Runs with AM05 in VASP are used to find the share of Sn replaced by Si at which the density of states near the Fermi level of GeSn (Pmma) equals 0.03 states/eV per atom within 0.01 states/eV per atom. Calculations are available only at the following settings: 0, 25, 50 and 75 %.

A first calculation at 25 % yields 0.07 states/eV per atom.

The result exceeds the target. A second run at 75 %, needed to find the direction, yields 0.03 states/eV per atom. The search is complete, since the result now meets the target of 0.03 states/eV per atom within the tolerance. It used two runs.